I want to find the biaxial strain in the (10-10) plane at which CoCu (WC type) has a strain normal to the plane of 1.3 %, within 0.1 %. For this I use PBE in VASP 6.6.1. Keep in mind that the only settings I am able to compute are -1.6, -0.8, +0.8 and +1.6 %.

The first run, at +0.8 %, gives -0.6 %. The current result is too low. I use the fact that a crystal that is stretched in a plane usually gets thinner across it, so -1.6 % is the natural next step. It gives 1.3 %. This is near enough to 1.3 %, and the search is finished.